**Finding a desired volume per atom among crystals that contain selenium**

Target: a volume per atom of 27.5 Å³, within 0.4 Å³. Candidates: 9 crystals that contain selenium. Method: PBE0 in the unnamed plane-wave code, one candidate per run.

The mean atomic mass is known for every candidate. It is listed below.

| candidate | structure | mean atomic mass (u) |
|---|---|---|
| CuBSe2 | I-42d | 58 |
| ZnSe | wurtzite | 72 |
| Sn5PbSe6 | C2/m | 106 |
| GaCuSe2 | I-42d | 73 |
| Bi2SeO2 | I4/mmm | 106 |
| AlCuSe2 | I-42d | 62 |
| HgSe | wurtzite | 140 |
| ZnHgSe2 | Cm | 106 |
| InCuSe2 | I-42d | 84 |

For crystals that contain selenium, mean atomic mass and volume per atom mostly rise together in earlier results. A higher mean atomic mass therefore suggests a larger volume per atom.

A first calculation, for AlCuSe2, gives 21.9 Å³.

Since the value is too low, we try Sn5PbSe6. Its mean atomic mass of 106 u is higher. The result is 27.4 Å³.

The tolerance is met. The search is complete after two runs.